Finding the strain along [010] under uniaxial stress at which CaZrCo4Si4 (C2/m) reaches a target volume per atom

Find the strain along [010] under uniaxial stress at which CaZrCo4Si4 (C2/m) has a volume per atom of 13.665 Å³, within 0.006 Å³. The runs use PBEsol in VASP 6.6.1. Runs are possible only at -2.25, -1.5, -0.75 and 0 %.

At 0 %, the first run gives 13.745 Å³. The value is too high. We know that stretching a crystal usually gives it more volume, so -0.75 % is the setting to try, and it yields 13.703 Å³. By a straight line through the last two runs, the target lies at about -1.43 %. Running -1.5 %, the closest available, yields 13.662 Å³. This matches 13.665 Å³ within the tolerance, which ends the search.

For reference, all runs of this exercise are tabulated below in the order performed.

```
strain (%)  volume per atom (Å³)
0                         13.745
-0.75                     13.703
-1.5                      13.662
```